Which of the crystals of three elements has the wanted formation energy

This search goes through 11 crystals of three elements for a formation energy of -1.9563 eV/atom, within 0.0700 eV/atom. MACE-MPA-0 calculations in MACE treat one candidate at a time. Below is the mean nearest-neighbour distance for each candidate, as found in earlier calculations.

```
candidate,mean nearest-neighbour distance (Å)
Hf3Cr2Al3 (P6_3/mcm),2.662
SrCdO2 (P4/mmm),2.493
NaAg4Br5 (C2/m),2.929
HfSnO4 (Pnc2),2.053
ZrPb2O6 (P-3m1),2.272
BSbO3 (P2_1/m),1.504
NbAsO4 (P-4m2),2.039
VMnSi4 (C2/m),2.489
ScBN2 (C2/m),1.644
NbMoSi (P3m1),2.490
AlGaSe3 (R3c),2.516
```

Earlier results for crystals of three elements suggest that a larger mean nearest-neighbour distance usually comes with a higher formation energy. The search uses this.

For VMnSi4, the first candidate, the formation energy comes out as -0.4126 eV/atom. Above the target. ScBN2 has a smaller mean nearest-neighbour distance, 1.644 Å, and gives -1.1475 eV/atom. The result exceeds the target, so a crystal with a smaller mean nearest-neighbour distance follows. BSbO3, with 1.504 Å, gives -1.9727 eV/atom. After three runs, BSbO3 reaches the target with -1.9727 eV/atom.